## Biaxial strain in the (001) plane required for a given band gap of SiGe3O8 (Immm)

The task is to determine the biaxial strain in the (001) plane at which the band gap of SiGe3O8 (Immm) reaches 2.696 eV, within 0.040 eV. This is addressed by calculations with PBEsol+D3 in SIESTA 5.4.2. Only the following settings can be evaluated: -3, -2, -1 and 0 %.

At -2 %, the initial run gives 2.433 eV. The value is too low, and one run alone does not indicate the direction of change. A second run at -1 % gives 2.171 eV. A straight line through the last two runs reaches the target at about -3.0 %. The nearest available setting is -3 %, which gives 2.699 eV. The result is close enough to the target, and the search stops after three runs.